BaRh2As2 (I4/mmm): determination of the strain along [100] under uniaxial stress required for a specified density

The aim is to establish, by PET-MAD-S 1.6 calculations in UPET 0.3.1, the strain along [100] under uniaxial stress at which the density of BaRh2As2 (I4/mmm) equals 7.66 g/cm³ to within 0.01 g/cm³. Calculations can only be run at the following settings: -1, 0, +1 and +2 %.

A first calculation at 0 % yields 7.62 g/cm³.

With the current result too low, the search moves to -1 %, because stretching a crystal usually lowers its density. The new value is 7.66 g/cm³. That lies within tolerance, and no further runs are needed.